Screening crystals of space group I-42m by volume per atom

Problem: which of 8 crystals of space group I-42m has a volume per atom of 22.061 Å³, within 0.500 Å³? The volume per atom is calculated with r2SCAN+SOC in the unnamed plane-wave code, one candidate at a time. The table below gives the known mean atomic mass of each candidate.

```
candidate   mean atomic mass (u)
CaRu4Sn6                   105.1
Cu2HgPbTe4                 130.7
CdAg2GeTe4                 113.9
VCu3O4                      38.2
MgCu2SiSe4                  61.9
CdAg2SiTe4                 108.3
Cu2ZnSnS4                   54.9
CdAg2SnTe4                 119.7
```

The choice is guided by earlier results for crystals of space group I-42m: in these, a higher mean atomic mass mostly comes with a larger volume per atom.

1. The first candidate is Cu2HgPbTe4. Its volume per atom comes out at 31.045 Å³.
2. Too high. Next is a crystal with a lower mean atomic mass, namely CdAg2SiTe4 (108.3 u), which gives 31.591 Å³.
3. The rule of thumb fails for CdAg2SiTe4, whose result moved away from the target. So the mean atomic mass is not sufficient as a guide, and the search proceeds. To lower the result, MgCu2SiSe4 is taken next, with a lower mean atomic mass of 61.9 u. It gives 21.928 Å³.

The result is within the tolerance, so this is the crystal that was looked for.